## Finding the biaxial strain in the (001) plane at which Y3Au3Sb4 (I-43d) reaches a target volume per atom

Calculations with PET-MAD-S 1.6 in UPET were used to determine the biaxial strain in the (001) plane at which Y3Au3Sb4 (I-43d) attains a volume per atom of 23.982 Å³, within 0.060 Å³. Within this study, runs can be made at -2.4, -1.2, 0, +1.2 and +2.4 % and at no other setting.

At 0 %, the initial calculation yields 24.273 Å³.

At this stage the result was too high. It is known that stretching a crystal usually gives it more volume, so -1.2 % was chosen next, giving 23.953 Å³.

Since this result is within the tolerance, no further runs were needed. In total, the search took two runs.